The question is at which biaxial strain in the (0001) plane the volume per atom of GaIn3O6 (R3) reaches 12.27 Å³, within 0.02 Å³, and PBE calculations in CP2K 2026.2 are used to find it. Keep in mind that the available settings are limited to -3, -2, -1 and 0 %.

A first calculation at 0 % comes out at 12.54 Å³.

Because stretching a crystal usually gives it more volume, a result that is too high points toward −2 %. Running that setting gives 12.28 Å³.

The result is within the tolerance, which ends the search after two runs.